Finding the strain along [001] under uniaxial stress that gives SiGeO4 (P-42_1m) a chosen band gap

We ask at which strain along [001] under uniaxial stress the band gap of SiGeO4 (P-42_1m) reaches 2.848 eV, within 0.008 eV, and answer with PBEsol calculations in VASP. Here the calculation accepts only a few settings, namely 0, +0.5, +1 and +1.5 %.

The first run, at 0 %, gives 2.964 eV. Our first choice is the setting at one end of the range, and the result is too high. Only one side is left to search. We continue with +1 %, which gives 2.853 eV. We are now within the tolerance, so no further run is needed. The search takes two runs in total.